Calculations with Tersoff in LAMMPS 22 Jul 2025 are used to find the pressure at which SiC (P3m1) has a lattice parameter a of 3.0238 Å, within 0.0020 Å. The available settings are limited to 0, 2.5, 5 and 7.5 GPa.

The initial calculation is performed at 0 GPa and yields 3.0554 Å. The value obtained so far is too high. Since pressure usually shortens the lattice parameters, 5 GPa was run next, and 3.0338 Å was obtained. From a straight line through the two most recent results, the target is expected near 7.3 GPa. At 7.5 GPa, the closest available setting, 3.0236 Å is obtained. The tolerance is met, and the search is concluded after three runs.